**Biaxial strain in its plane needed to reach a target electron affinity in W2MoS6 (single layer)**

Using PBEsol in GPAW, we determine at which biaxial strain in its plane the electron affinity of W2MoS6 (single layer) comes to 4.052 eV, within 0.010 eV. The runs were limited to -1, -0.5, 0, +0.5 and +1 %, and any answer has to be chosen from among these settings.

The first run, at 0 %, gives 3.973 eV.

That lies too low. To learn which way the value moves, a second run is made at -0.5 %. It gives 3.887 eV.

The last two results, joined by a straight line, reach the target at about +0.46 %. Taking the nearest available setting, +0.5 %, gives 4.057 eV.

Since this lies within the tolerance, the search is finished.